### Searching crystals that contain tin for a target band gap

The aim was to identify which of 9 crystals that contain tin had a band gap of 1.293 eV within 0.100 eV. Candidates were calculated one after the other with PW91 in FLEUR. All calculations used structures previously relaxed with PBEsol.

The previously known mean atomic mass of the candidates is tabulated below.

| candidate | mean atomic mass (u) |
|---|---|
| Ge4SnTe5 (R3m) | 104.7 |
| Ba2TiSnO6 (Fm-3m) | 53.7 |
| In3Au2Sn (R3m) | 142.9 |
| GeSnTe2 (P4/mmm) | 111.6 |
| NaSn2 (Fd-3m) | 86.8 |
| AgSnAs (P4_2/mmc) | 100.5 |
| ZrTiPd2Sn2 (P-4m2) | 98.2 |
| CdSn3O4 (Pm-3m) | 66.6 |
| HfSnPb2O6 (P4/mmm) | 80.8 |

Candidates were chosen according to earlier findings for crystals that contain tin, in which a higher mean atomic mass mostly accompanied a smaller band gap.

For Ba2TiSnO6, calculated first, the band gap came out as 2.936 eV. To lower the result, we selected AgSnAs, whose mean atomic mass of 100.5 u was higher, and obtained 0.000 eV. A linear estimate from the last two results indicated a mean atomic mass of about 79.9 u. The nearest remaining candidate, HfSnPb2O6 (80.8 u), yielded 2.515 eV. From a straight line through the two latest results, the target was expected near a mean atomic mass of 90.4 u. We therefore calculated NaSn2, with 86.8 u, and obtained 0.000 eV. The search terminated after four runs without identifying the wanted crystal. Its mean atomic mass was constrained by the results and the guiding rule to lie between 80.8 u and 86.8 u, yet the untried candidates all lay outside this range. The result closest to it was 2.515 eV, obtained for HfSnPb2O6.